Setting the in-plane stress of Zn3CdO4 (P3m1) by adjusting the biaxial strain in the (0001) plane

To find the biaxial strain in the (0001) plane at which the in-plane stress of Zn3CdO4 (P3m1) comes to 1.180 GPa (within 0.300 GPa), I ran PBE calculations in VASP 6.6.1. As for the grid, it covers -1.5, -0.75, +0.75 and +1.5 % and nothing in between, since no other settings could be run.

Starting at +1.5 %, the result is 2.425 GPa. So far the result is too high, and more stretching needs more tensile stress. That points to −0.75 %, and running it gave −1.278 GPa. From a linear estimate through the last two runs, the target should be near +0.74 %. The closest available setting, +0.75 %, gives 1.250 GPa. That matches 1.180 GPa within tolerance, so the search is done.